The elastic constant C33 of ScAlN2 (P-4m2) as a function of biaxial strain in the (001) plane: locating the target

For ScAlN2 (P-4m2), we are looking for the biaxial strain in the (001) plane that gives an elastic constant C33 of 273 GPa within 4 GPa. Each run is a PBEsol calculation in Quantum ESPRESSO. The available settings are -2.4, -1.6, -0.8 and 0 %, and nothing in between can be run.

We started at 0 % and got 227 GPa. A value that is too low from the very end of the range narrows things down to one side. Our next run therefore used -0.8 %, and it returned 244 GPa. A straight line through the last two runs reaches the target at about -2.16 %. The nearest setting we can use is -2.4 %, which gives 280 GPa. The results at -2.4 % and -0.8 % bracket the target, so we tried -1.6 % in the middle ground and got 262 GPa. We have run out of settings to try. -2.4 % and -1.6 % sit next to each other and their results straddle 273 GPa, but neither is close enough. The better of the two is -2.4 %, giving 280 GPa. A linear estimate places the target near -2.09 %.